One at a time, 9 crystals of space group Imm2 are calculated with rSCAN in GPAW 26.7.0 until one has a band gap of 1.51 eV, within 0.05 eV. These calculations use structures previously relaxed with r2SCAN. The mean atomic mass of each candidate is already known:

```
candidate,mean atomic mass (u)
HfTi2SnO8,43
Al5As3P2,42
CsRbPdIBr5,95
Al2InAsP2,51
In3AsPN,77
AlIn2AsP2,66
Ga5As3P2,64
YSc2AlInN5,39
In5As3P2,86
```

The choice is guided by earlier results for crystals of space group Imm2: where the mean atomic mass is higher, values of band gap are mostly lower. The search starts with HfTi2SnO8: 2.32 eV. This is above the target. A candidate with a higher mean atomic mass should help, and AlIn2AsP2 has one, at 66 u. Its result is 1.47 eV. That meets the target of 1.51 eV, and the search stops after two runs.